**The band gap of Cs2SnCl6 (Fm-3m) as a function of biaxial strain in the (001) plane**

The search concerns Cs2SnCl6 (Fm-3m) and asks which biaxial strain in the (001) plane brings its band gap to 2.46 eV, within 0.01 eV. The answer is obtained from PBEsol calculations in Quantum ESPRESSO 7.5. Calculations are available only at -3, -2, -1 and 0 %.

Initially, a run is made at 0 %. It returns 2.58 eV.

A value that is too high at the very edge of the range leaves only one direction open. Accordingly, −2 % is tried next, with a result of 2.46 eV. The run at −2 %, giving 2.46 eV, satisfies the target. The search is complete after two runs.